**Selection of a crystal from crystals of space group Cc for a set volume per atom**

A search was made among 11 crystals of space group Cc for a volume per atom of 29.103 Å³, within 0.600 Å³, with each candidate calculated in turn using r2SCAN in GPAW 26.7.0.

The mean atomic mass of each candidate was already known and is listed in the following table.

```
candidate  mean atomic mass (u)
GeO2                      34.88
GeSn3                    107.19
Si2Ge3Sn                  65.46
Ga2TeSeS                  75.62
SiO2                      20.03
Cu2SnTe3                 104.77
SnO2                      50.24
SiC3                      16.03
GaIn2Sb3                 110.77
AlGaS3                    38.58
ZrTi3Si4                  43.40
```

Earlier results for crystals of space group Cc showed that those with a higher mean atomic mass mostly had a larger volume per atom, and this guided the choice of candidates.

For Ga2TeSeS, the first candidate, the calculated volume per atom was 27.533 Å³. The value lay below the target, so the search moved to a higher mean atomic mass. For Cu2SnTe3, with 104.77 u, the calculation gave 28.642 Å³. The value agreed with the target of 29.103 Å³, so this crystal was taken as the one sought.